The question here is which of 12 crystals that contain cobalt has a density of 18.7 g/cm³, within 0.2 g/cm³. We calculate the density one candidate at a time with SevenNet-l3i5 in SevenNet. We don't have to calculate the mean atomic mass. It is already known for all candidates:

| candidate | structure | mean atomic mass (u) |
|---|---|---|
| Sc2NbCoO6 | C2/m | 33.77 |
| MgCo6Ge6 | P6/mmm | 62.59 |
| La2FeCoO6 | P4/mmm | 48.86 |
| Ti3Co5 | Im-3m | 54.78 |
| MnCoSb4 | P2/m | 100.15 |
| CoWSi | half-Heusler | 90.29 |
| Cr4FeCoB4 | P4/m | 36.60 |
| CoNi2Pt12 | I4/m | 167.82 |
| CoAg4PdSn2 | Pm | 104.28 |
| Co6Si5Ge | Pmm2 | 47.22 |
| AlCo | WC type | 42.96 |
| TiCoCuPt | Pmmm | 91.36 |

For crystals that contain cobalt, earlier results suggest that a higher mean atomic mass mostly goes with a higher density. That tells us which candidate to try.

The first candidate is Co6Si5Ge, which gives 6.9 g/cm³. This is below the target. The next crystal is CoNi2Pt12, whose mean atomic mass of 167.82 u is higher. It gives 18.8 g/cm³. This is the crystal we were looking for, so the search ends here.